## Which of the crystals that contain bromine has the wanted elastic constant C11

This search runs through 9 crystals that contain bromine, one calculation at a time, until one has an elastic constant C11 of 31 GPa, within 4 GPa. All calculations use PET-OMAD-S+D3(BJ) in UPET.

The starting point is the formation energy of each candidate, which earlier calculations have already supplied:

```
candidate,formation energy (eV/atom)
LiBr (rock salt),-1.797
Rb2GeSnBr6 (P4/mmm),-1.345
Mg4AsBr3Cl2 (P-62m),-1.398
Cs2Sn2Br3Cl3 (P4mm),-1.515
Zn2PBr (R3m),-0.363
Zn2BrN (P3m1),-0.266
Mg4AsBr5 (P-62m),-1.313
WPBr (R3m),-0.203
Ca2BrCl3 (P-6m2),-2.281
```

Previous results for crystals that contain bromine point to a pattern. Those with a higher formation energy tend to have a higher elastic constant C11, and this pattern steers the search.

For Rb2GeSnBr6, tried first, the elastic constant C11 is 61 GPa. Too high, so we move to a lower formation energy. The choice is LiBr, whose formation energy is -1.797 eV/atom, and its result is 63 GPa. The rule of thumb does not hold for LiBr, whose result moved away from the target. Other things besides the formation energy matter, so the search continues. To bring the value down toward the target, we take Ca2BrCl3, with a lower formation energy of -2.281 eV/atom. Its result is 34 GPa. The target of 31 GPa has now been reached closely enough, and this crystal ends the search after three runs.